We want to find the biaxial strain in the (010) plane at which TaNbMo2S8 (Imm2) has a volume per atom of 18.312 Å³, with a tolerance of 0.050 Å³. To do this, we run PBE+D3(BJ) calculations in VASP at several settings. The calculations can only be run at the following settings: -1, 0, +1 and +2 %.

At 0 %, the starting point, the calculation yields 17.997 Å³. The result so far is too low. Since stretching a crystal usually gives it more volume, the next setting should lie on the side that corrects this, so we ran +2 %, which gave 18.630 Å³. A straight line through the last two runs reaches the target at about +1.0 %. The nearest available setting is +1 %, which gives 18.312 Å³. That is close enough to the target of 18.312 Å³, and no further runs were needed. In total the search took three runs.